Which of 9 crystals that contain fluorine has a minimum direct gap of 6.43 eV, to within 0.10 eV? To answer this, candidates are calculated one after another with PBEsol, using Quantum ESPRESSO. Before the present calculations, PBE had been used to relax the crystal structures.

Each candidate's mean atomic mass, known beforehand, is given in the following table.

| candidate | structure | mean atomic mass (u) |
|---|---|---|
| ZnF2 | Pbcn | 34.5 |
| Li2ZrF6 | P-31m | 24.3 |
| Li2ClF | P4/mmm | 17.1 |
| MgZrF6 | Fm-3m | 28.7 |
| BaSrF4 | R-3m | 50.2 |
| BaLiGaF6 | P312 | 36.4 |
| NaLi2F3 | I4/mmm | 15.6 |
| SnPbF4 | P2_1 | 67.0 |
| SrF2 | fluorite | 41.9 |

For crystals that contain fluorine, a higher mean atomic mass has mostly been accompanied by a smaller minimum direct gap in earlier results. This relation is used to direct the search.

The search started from BaLiGaF6, for which the calculated minimum direct gap is 6.12 eV.

Since the value falls short of the target, the next candidate was chosen with a lower mean atomic mass. This is ZnF2, at 34.5 u, and the result was 3.45 eV.

The outcome for ZnF2 departs from the rule of thumb, as it moved away from the target. This shows that mean atomic mass alone does not decide the matter. The search goes on. As the value is too low, the search moved to a lower mean atomic mass, taking NaLi2F3 (15.6 u). The outcome was 7.16 eV.

A linear estimate from the last two results suggests a mean atomic mass of roughly 19.3 u. The closest remaining candidate is Li2ClF, with 17.1 u, whose calculation yielded 6.42 eV.

The result matches the target of 6.43 eV, so this is the crystal that was looked for.